### Crystals of space group Cmc2_1 with a target lattice thermal conductivity at 300 K: a computational search

We search 10 crystals of space group Cmc2_1 for a lattice thermal conductivity at 300 K of 24 W/(m K), allowing a tolerance of 2 W/(m K). Each candidate is treated individually with UPET 0.3.1 at the PET-OMat-S level. For every candidate, the mean atomic mass is available beforehand and is summarized in the table.

| candidate | mean atomic mass (u) |
|---|---|
| Al2O3 | 20.4 |
| Al3PN2 | 23.3 |
| MgZn2Te3 | 89.6 |
| Ag2SnTe3 | 119.5 |
| Ag2GeTe3 | 111.9 |
| MgZn2S3 | 41.9 |
| Ag2SiTe3 | 104.4 |
| Si2N2O | 20.0 |
| Al3P2N | 26.2 |
| MgZn2O3 | 33.8 |

The choice of the next candidate is informed by earlier results for crystals of space group Cmc2_1, in which the lattice thermal conductivity at 300 K tends to be lower where the mean atomic mass is higher.

1. The search starts with Ag2SiTe3, which gives 0 W/(m K).
2. With the result too low, MgZn2Te3 is selected for its lower mean atomic mass (89.6 u). Its calculated value is 8 W/(m K).
3. The value lies below the target. The next candidate, MgZn2S3, has a lower mean atomic mass of 41.9 u and gives 13 W/(m K).
4. The result being too low, the search proceeds to Al3PN2, whose mean atomic mass of 23.3 u is lower. It returns 58 W/(m K).
5. A linear estimate places the target at a mean atomic mass of about 37.4 u. Among the candidates still available, MgZn2O3 (33.8 u) lies nearest and returns 25 W/(m K).

This identifies the crystal sought, and no further candidates need to be examined.